Searching crystals that contain gallium for a target transverse speed of sound

For 15 crystals that contain gallium, a transverse speed of sound of 2.5 km/s is sought, within 0.1 km/s. One candidate at a time is calculated, using PBE+D3 in CP2K 2026.2. For each candidate, volume per atom has already been calculated. The results are given in the table.

```
candidate      structure  volume per atom (Å³)
Al2Ga3Sb3P2         Imm2                 25.76
GaBi         zinc blende                 32.93
GaGeSn2               Cm                 23.60
LiGaSeS               Cm                 21.37
Al2Ga3Sb3N2         Imm2                 20.73
Al3GaSb2As2           Pm                 26.41
GaP          zinc blende                 20.55
GaAs         zinc blende                 23.50
Ga4Sb3P            P-43m                 27.25
Al5GaAsPN4            P3                 13.86
GaAgSe2            I-42d                 24.93
AlGaIn2S6             R3                 20.05
GaAlN2            P4/mmm                  9.02
GaN          zinc blende                 11.71
Ga4SbP3            P-43m                 22.72
```

The choice is guided by earlier results for crystals that contain gallium. In these, a larger volume per atom mostly went with a lower transverse speed of sound. The first candidate is Al5GaAsPN4. Its transverse speed of sound comes out as 4.5 km/s. The result is too high. A larger volume per atom is therefore sought. GaAgSe2 is chosen (24.93 Å³), and it gives 1.7 km/s. A linear estimate points to a volume per atom of about 21.77 Å³. Among the remaining crystals, LiGaSeS is closest (21.37 Å³). For it, 2.2 km/s is found. A straight line through the last two results puts the target at a volume per atom of about 19.23 Å³. Of the crystals left, AlGaIn2S6 comes nearest, with 20.05 Å³. It gives 2.5 km/s. With this crystal, the search is complete after four runs.